My goal was a band gap of 3.32 eV for Zr2HfTiO8 (Pm), within 0.01 eV, by adjusting the strain along [100] under uniaxial stress. I did the calculations in Quantum ESPRESSO at the PBEsol level. The settings available to me are 0, +1.2, +2.4 and +3.6 %, and nothing in between.

Starting at 0 %, I got a value of 3.34 eV. The value from my first run was too high, and that run had used the last setting available in that direction. That left one side only, so I tried +1.2 % and got 3.32 eV. That falls within the tolerance, so I did not need further runs. It took two runs in all.